Picking a crystal with a set ionisation energy from films with (010) faces that contain arsenic

The question is which of 13 films with (010) faces that contain arsenic has an ionisation energy of 5.183 eV, within 0.010 eV. To answer it, the ionisation energy is calculated with PBE in GPAW, one candidate after the other. Earlier calculations give the mean nearest-neighbour distance for every candidate, as shown in the table.

```
candidate         crystal structure    film  mean nearest-neighbour distance (Å)
Al3SbAs2(010)                  Imm2  12.5 Å                                 2.51
GaInAs2(010)                     Cm   4.2 Å                                 2.50
AlGa2SbAs2(010)                  Cm   8.4 Å                                 2.51
AlGaInAs3(010)                 Imm2   8.3 Å                                 2.51
Al3AsP2(010)                   Imm2  11.8 Å                                 2.38
Ga2InAs3(010)                  Imm2  18.7 Å                                 2.52
Al2GaSbAs2(010)                  Cm   8.4 Å                                 2.50
AlGa4As5(010)                    Cm   6.1 Å                                 2.48
Al2GaAs3(010)                  Imm2   6.1 Å                                 2.47
AlGa3Bi2As2(010)                 Cm   8.6 Å                                 2.56
In3SbAsP(010)                    Cm   4.4 Å                                 2.59
Ga3InAs4(010)                    Cm  10.4 Å                                 2.50
In3AsP2(010)                   Imm2  12.8 Å                                 2.58
```

For films with (010) faces that contain arsenic, earlier results suggest that the mean nearest-neighbour distance and the ionisation energy tend to move in opposite directions. Candidates with a larger mean nearest-neighbour distance are therefore expected to have a lower ionisation energy.

For GaInAs2(010), the first candidate, the calculated ionisation energy is 5.166 eV. This is too low, so a crystal with a smaller mean nearest-neighbour distance is tried next: AlGa4As5(010), whose mean nearest-neighbour distance is 2.48 Å. It gives 5.098 eV. The result for AlGa4As5(010) moved away from the target, against the rule of thumb, so the mean nearest-neighbour distance does not account for everything. The search goes on. Since the value is too low, we turn to Al2GaAs3(010), with a smaller mean nearest-neighbour distance of 2.47 Å. The result is 5.177 eV. This crystal is the one that was looked for, and the search ends here.